Question for this entry: at which strain along [001] under uniaxial stress does the mean nearest-neighbour distance of In2O3 (Ia-3) come to 2.1612 Å (within 0.0007 Å)? I answer it with PET-OMat-S+D3(BJ) runs in UPET. The settings open to me are 0, +1.5, +3 and +4.5 %, and nothing else.

Run 1 at 0 %: 2.1559 Å. The current value is too low, and stretching a crystal usually moves its atoms apart. That points me to +3 %, which came out at 2.1625 Å. The results at 0 % and +3 % bracket the target. I ran +1.5 % between them and got 2.1589 Å. No setting hits the target. +1.5 % and +3 % are neighbours, and 2.1612 Å lies between their results, but neither is within tolerance. The closest is +3 % with 2.1625 Å. A straight line between the two reaches 2.1612 Å at about +2.5 %.

For the record, these are all the runs in the order they were made.

```
strain (%)  mean nearest-neighbour distance (Å)
0                                        2.1559
3                                        2.1625
1.5                                      2.1589
```